The question is which strain along [1-100] under uniaxial stress gives Ru11Mo (R32) a density of 11.46 g/cm³, allowing 0.01 g/cm³. It is settled by GFN1-xTB calculations in tblite 0.8.0. The data cover the settings -1, -0.5, 0, +0.5 and +1 % and no others.

Starting at −1 % yields 11.59 g/cm³. Given that stretching a crystal usually lowers its density, and that the present result is too high, the search continues with −0.5 %. The value there is 11.56 g/cm³. On a straight line through the previous two results the target falls at about +1.17 %. Running at +1 %, the nearest setting, gives 11.46 g/cm³. That result meets the target of 11.46 g/cm³ within the tolerance, so no further runs are needed.